For 11 crystals that contain silver, the task is to find one whose density equals 9.8 g/cm³ within 0.3 g/cm³, by calculating the density of single candidates in the unnamed plane-wave code with r2SCAN. Known values of the mean atomic mass for all candidates are given in the following table.

```
candidate           mean atomic mass (u)
Ti2Al3Ag3 (Pm)                      62.5
Ag2Au (C2/c)                       137.6
Ti3Ag5 (Amm2)                       85.4
InAg2 (Cmcm)                       110.2
CuAgIrRu (P4mm)                    116.2
AlAgSe2 (I-42d)                     73.2
Nb3Ag (Cu3Au type)                  96.6
Ag2GeS3 (Cc)                        64.1
AgPdSn (I4/mmm)                    111.0
Y3Mg3AgAu2 (Amm2)                   93.5
Ag5SbS4 (Cmc2_1)                    78.9
```

For crystals that contain silver, earlier results indicate that the density is mostly higher where the mean atomic mass is higher. The candidates are chosen on this basis.

Ti2Al3Ag3 was calculated first and yielded 6.3 g/cm³. As the last result is too low, Y3Mg3AgAu2, with a higher mean atomic mass (93.5 u), was calculated next and gave 6.8 g/cm³. To bring the value up, the next pick had a higher mean atomic mass. It was CuAgIrRu, whose mean atomic mass was 116.2 u, and the result was 13.6 g/cm³. A linear estimate from the last two points places the target near a mean atomic mass of 103.5 u. The closest remaining candidate is InAg2, at 110.2 u, which yielded 9.7 g/cm³. With this result inside the tolerance, the search among the crystals was concluded after four runs.